The task is to find which of 12 crystals that contain hafnium has a volume per atom of 14.833 Å³, give or take 0.300 Å³. Each candidate is calculated in turn with MACE-MPA-0, using MACE. The following table shows the mean atomic mass of each candidate, a property available before the search begins.

| candidate | structure | mean atomic mass (u) |
|---|---|---|
| HfSi3Ge2C2 | P3m1 | 54.0 |
| Sc4HfSi2GeO14 | Cm | 32.3 |
| K2HfSb2S6 | P-3 | 63.0 |
| HfTiZnPd | P4/mmm | 99.5 |
| HfAl4Si2GeO14 | Cm | 29.1 |
| Hf3CoPd2Ge3 | Amm2 | 113.9 |
| Zr2HfN3 | P2_1/m | 67.2 |
| Li4Hf2SiGeO10 | P-4m2 | 35.9 |
| HfTi2TaSi4 | Pmm2 | 70.9 |
| HfAl2PbO6 | R32 | 53.6 |
| Ba3SrHf4O12 | Im-3m | 70.3 |
| HfCu | WC type | 121.0 |

In earlier results for crystals that contain hafnium, the mean atomic mass and the volume per atom have mostly risen together, so that a higher mean atomic mass meant a larger volume per atom. The search follows this trend. First in line is Zr2HfN3, with a result of 12.048 Å³. The last result lies below the target, which calls for a higher mean atomic mass. The candidate HfTiZnPd, at 99.5 u, yields 16.999 Å³. This is too high, so the next candidate should have a lower mean atomic mass: HfTi2TaSi4, with 70.9 u. It gives 15.616 Å³. To bring the value down toward the target, we take Ba3SrHf4O12, with a lower mean atomic mass of 70.3 u. Its result is 14.701 Å³. This result is within the tolerance, and so this crystal is the answer to the search.